This search looks for the volume per atom that gives Ge (diamond) a pressure of -1.4 GPa, allowing 0.7 GPa. All runs are done in VASP with SVWN5. The settings at which a run can be performed are 21.281, 21.734, 22.186, 23.544 and 23.997 Å³, and no intermediate values are available.

A first calculation at 22.186 Å³ gives 0.1 GPa. The current value is too high. Since a smaller volume means a higher pressure, the next run moves to 23.544 Å³, which gives -3.6 GPa. No available setting meets the target. The neighbouring settings 22.186 Å³ and 23.544 Å³ give results on either side of -1.4 GPa, both outside the tolerance. Closest is 22.186 Å³, with 0.1 GPa. Linear interpolation between the two places the target at about 22.74 Å³.